Among 12 crystals of space group Pmn2_1, which one comes to a density of 3.1 g/cm³, within 0.3 g/cm³? To find out, PET-OMat-S calculations are run in UPET, one crystal at a time.

Below, the candidates are listed with their known mean atomic masses.

```
candidate  mean atomic mass (u)
MnCoB2                    33.87
BaCaH4                    30.24
CoNiSi2                   43.45
InNiPdSb                 100.42
TiPdSi2                   52.61
ScNbSn2                   93.82
Cu2PdSn                   88.06
NiIrGe2                   99.04
PdPtSn2                  134.73
NdCoB2                    56.20
GaAlAs2                   61.64
MgAu2SiS4                 71.82
```

For crystals of space group Pmn2_1, earlier results suggest that mean atomic mass and density rise together: a higher mean atomic mass usually means a higher density. This is how the candidates are chosen. Candidate 1 is NiIrGe2. The calculation gives 10.9 g/cm³. Since the value lies above the target, we take BaCaH4, whose mean atomic mass is lower at 30.24 u. Its result is 3.3 g/cm³. This crystal is the one that was looked for, so the search stops here.